Searching crystals of space group Cm for a chosen Debye temperature

The task: find, among 11 crystals of space group Cm, a crystal whose Debye temperature is 411.64 K, within 10.00 K. Each candidate gets its own PET-OMat-S+D3(BJ) calculation in UPET 0.3.1. We already know the mean atomic mass of every candidate, as the table shows.

| candidate | mean atomic mass (u) |
|---|---|
| Al5As4P | 46.56 |
| Al2AsP | 39.96 |
| InBi2SbTe3Se3 | 127.43 |
| AlGa4AsP4 | 50.47 |
| Ga2AsP | 61.34 |
| Cd3PbSe4 | 107.54 |
| Al4GaInSb2As4 | 69.64 |
| Sc2GaIn2N5 | 45.93 |
| In2AsP | 83.88 |
| AlGa3InAsP4 | 54.98 |
| Y2VInO7 | 41.42 |

Among crystals of space group Cm, a higher mean atomic mass mostly goes with a lower Debye temperature, according to earlier results. This guides our next pick. The first candidate is In2AsP. It gives 257.89 K. That is too low, so we turn to a crystal with a lower mean atomic mass: AlGa4AsP4, with 50.47 u. It gives 413.05 K. With this crystal the search is complete after two runs, since it is the one we are looking for.